Goal: a formation energy of -3.560 eV/atom, within 0.100 eV/atom. Candidates: 8 crystals that contain zirconium. Method: r2SCAN in VASP 6.6.1, one candidate per run.

We already know the mean nearest-neighbour distance of every candidate from earlier calculations. Here they are.

| candidate | mean nearest-neighbour distance (Å) |
|---|---|
| ZrMoCN (R3m) | 2.21 |
| ZrHf2N (Cmmm) | 2.23 |
| Ba2ZrSnO6 (Fm-3m) | 2.25 |
| Zr8TeSe3N8 (Imm2) | 2.31 |
| ZrW3Si4 (Cmc2_1) | 2.51 |
| MgZrAl2O6 (P4/mmm) | 1.95 |
| ZrTi2WSi8 (Amm2) | 2.51 |
| Zr2HfTiO8 (I-4) | 1.97 |

We use a trend from earlier results. In crystals that contain zirconium, the formation energy is mostly higher when the mean nearest-neighbour distance is larger.

1. We calculate ZrTi2WSi8 first. It gives -0.388 eV/atom.
2. Above the target. Next candidate: Zr2HfTiO8, with a smaller mean nearest-neighbour distance of 1.97 Å. Result: -3.696 eV/atom.
3. Below the target. Next candidate: ZrMoCN, with a larger mean nearest-neighbour distance of 2.21 Å. Result: -0.867 eV/atom.

The search ends here without a match. The results so far and the search rule place the wanted mean nearest-neighbour distance between 1.97 Å and 2.21 Å. No untried candidate falls in that range. The closest result is that of Zr2HfTiO8, at -3.696 eV/atom.